This protocol describes a search through 14 crystals of space group P3m1 for an effective hole mass of 1.104 mₑ, within 0.040 mₑ. The candidates are calculated one by one with GPAW 26.7.0 at the LDA level. The calculations used structures that had first been relaxed with rev-vdW-DF2.

The table below lists the band gap of each candidate, known from earlier calculations.

```
candidate   band gap (eV)
W4Se7S               0.78
ZrSn2SeS5            0.49
PtSnS4               0.59
WMoTe2SeS            0.49
HgPbSe2              0.32
SnPb2I6              1.84
ScGeSb3Te7           0.40
BePbS2               0.30
WMoSe3S              0.75
Mo2Te3Se             0.55
YGeSb3Te7            0.39
HfSn2SeS5            0.51
YGe2SbTe5            0.51
AlGe2BiS5            0.42
```

Previous results for crystals of space group P3m1 suggest a rule we can use here: a larger band gap mostly comes with a larger effective hole mass. We pick candidates accordingly.

The first calculation, for HfSn2SeS5, gives 0.543 mₑ. The result is below the target. We therefore choose a candidate with a larger band gap, namely W4Se7S (0.78 eV), and obtain 1.085 mₑ. This crystal is therefore the one we were looking for, and the search ends after two runs.